## Selecting one of the crystals that contain oxygen by its effective electron mass

An effective electron mass of 0.679 mₑ, within 0.020 mₑ, is sought among 8 crystals that contain oxygen. Candidates are calculated one after another with revPBE in ABINIT. The calculations used structures relaxed beforehand with PBE.

The minimum direct gap of every candidate is known from earlier calculations. It is listed in the following table.

| candidate | structure | minimum direct gap (eV) |
|---|---|---|
| HfSnO4 | P-4m2 | 1.97 |
| LiIO4 | I4_1/a | 2.44 |
| MgZn2O3 | Cm | 1.49 |
| MgZn3O4 | Pmm2 | 1.38 |
| NbInPb2O6 | Amm2 | 2.89 |
| HfGeO4 | P-4m2 | 1.13 |
| HfSi2GeO8 | I-4m2 | 1.34 |
| BaSrHfSnO6 | F-43m | 3.81 |

Earlier results for crystals that contain oxygen show that those with a larger minimum direct gap mostly have a larger effective electron mass. This trend guided the choice of candidates.

First, HfGeO4 is tried. It gives an effective electron mass of 0.260 mₑ.

This is too low. A crystal with a larger minimum direct gap is next. This is NbInPb2O6, with a minimum direct gap of 2.89 eV. It gives 0.806 mₑ.

A straight line through the two latest results points to a minimum direct gap near 2.48 eV. LiIO4 has a minimum direct gap of 2.44 eV, the closest among those left. The result is 0.716 mₑ.

From the last two results, a linear estimate gives a minimum direct gap of about 2.26 eV. The next candidate is HfSnO4, with 1.97 eV. It gives 0.291 mₑ.

Of the values computed in four runs, the one for LiIO4 (0.716 mₑ) came closest. By those results and the search rule, the wanted crystal should have a minimum direct gap between 1.97 eV and 2.44 eV. No untried candidate falls there, so the search ends without a result.